Among 13 tellurium-doped crystals, one is sought whose change in volume per atom equals 0.52 % within 0.10 %. Each candidate is calculated in turn with r2SCAN+D3(BJ)-ATM in the unnamed code.

For each candidate, the distance to the site's neighbours has already been calculated. These values are given in the table that follows.

```
candidate  crystal structure                      defect  mean distance to neighbours (Å)
Cd3SeS2                   Cm  Te-doped, cell of 36 atoms                           2.7712
Al2GaAs2P                 Cm  Te-doped, cell of 36 atoms                           2.6652
CdS                 wurtzite  Te-doped, cell of 48 atoms                           2.8401
GaS                     R-3m  Te-doped, cell of 52 atoms                           2.6006
Nb3S4                 P6_3/m  Te-doped, cell of 28 atoms                           2.7709
Si3N4                   P31c  Te-doped, cell of 28 atoms                           2.0497
TaWMoS6                 P3m1  Te-doped, cell of 36 atoms                           2.7091
Cu3PS4                Pmn2_1  Te-doped, cell of 32 atoms                           2.4851
Al4SbAsP2                R3m  Te-doped, cell of 32 atoms                           2.6725
Bi2Se3                  R-3m  Te-doped, cell of 35 atoms                           3.1724
CaCuAs              P6_3/mmc  Te-doped, cell of 24 atoms                           2.5419
SrTiO3                I4/mcm  Te-doped, cell of 40 atoms                           2.0969
BaIF                  P4/nmm  Te-doped, cell of 24 atoms                           3.9781
```

Earlier results for tellurium-doped crystals show that those with a larger distance to the site's neighbours mostly have a smaller change in volume per atom. This guides the choice of candidates. Starting with Te-doped Al2GaAs2P, the search obtains a change in volume per atom of 1.77 %. This is too high, so the next candidate should have a larger distance to the site's neighbours: Te-doped Bi2Se3, with 3.1724 Å. It gives 0.92 %. The result lies above the target, so the search turns to Te-doped BaIF, whose distance to the site's neighbours of 3.9781 Å is larger. Its calculated value is 0.53 %. This crystal meets the target of 0.52 % within the tolerance, and the search ends after three runs.